The aim was a mean nearest-neighbour distance of 2.635 Å for LaPt2Si2 (P4/nmm), within 0.001 Å, by adjusting the shear strain between [001] and [110]. All runs were PBE calculations in GPAW. We can run at 0, +1.2, +2.4 and +3.6 %, but not at anything in between or beyond those.

The first run, at +3.6 %, gave 2.621 Å. The first run used a setting at one end of the range, and its result was too low. That leaves only the settings on one side, so I tried +2.4 % next, which gave 2.626 Å. Fitting a straight line to the last two runs points to about +0.2 %. The run at 0 %, as close to that as the settings allow, gave 2.635 Å. That falls within the tolerance, so no further runs were needed.